### Finding the biaxial strain in the (010) plane that gives Fe2NiPt (Pmmm) a chosen volume per atom

Our question concerns Fe2NiPt (Pmmm): which biaxial strain in the (010) plane yields a volume per atom of 12.838 Å³ within 0.020 Å³? We proceed by running PET-OMat-S calculations in UPET 0.3.1. Calculations are available only at 0, +1.5, +3 and +4.5 %, so the answer has to be one of these settings.

The first run, at 0 %, gives 12.665 Å³.

The value so far is too low. Since stretching a crystal usually gives it more volume, the next setting to try is +1.5 %, which gives 12.837 Å³. This lies within the tolerance, so 12.838 Å³ counts as reached after two runs in total.